This section traces a search for the thickness of a film with (110) faces at which the ionisation energy of BN (zinc blende) equals 7.574 eV, within 0.003 eV, based on HSEsol calculations performed in the unnamed code. Structural relaxation had been carried out beforehand with PBE, and these structures were used without change. It should be kept in mind that the calculations were restricted to 3.8, 6.4, 9 and 11.5 Å.

Starting at 3.8 Å, the result is 7.159 eV.

With the extreme setting already giving too low a value, the search can only proceed in one direction. The next run therefore uses 9 Å, and the value it gives is 7.575 eV.

The value falls within the tolerance, and the search stops here, having used two runs.